We searched 14 crystals that contain copper for one with a formation energy of −1.19 eV/atom (within 0.05 eV/atom). Candidates were calculated one after another with rev-vdW-DF2 in VASP.

Values of mean nearest-neighbour distance for all candidates were available from earlier calculations:

```
candidate          mean nearest-neighbour distance (Å)
Nb3Cu (Cmmm)                                    2.7169
Cu2Ag5Sn5 (P3m1)                                2.8733
In2CuAg (P4mm)                                  2.8073
Nb2CuRu (P4/mmm)                                2.7235
ZnCu2WO4 (P4/mmm)                               2.0696
CuSn3O4 (P4mm)                                  2.1359
CuReSe2S2 (P3m1)                                2.4097
Cu2OF2 (C2/m)                                   1.8949
Cu2PBr (P-6m2)                                  2.3130
Al2CuAg (P4mm)                                  2.6818
FeCuTeO (P4/nmm)                                2.2868
FeCuI4 (P2/m)                                   2.7370
Cu2SeCl2 (Pmmm)                                 2.2532
CuO (rock salt)                                 2.1076
```

Earlier results for crystals that contain copper showed that those with a larger mean nearest-neighbour distance mostly have a higher formation energy. This guided the choice of candidates.

The search began with ZnCu2WO4. Its formation energy was −0.69 eV/atom. This was too high, so a crystal with a smaller mean nearest-neighbour distance came next: Cu2OF2, whose mean nearest-neighbour distance is 1.8949 Å. It gave −1.19 eV/atom. It was within the tolerance, so this crystal was the one sought and the search stopped.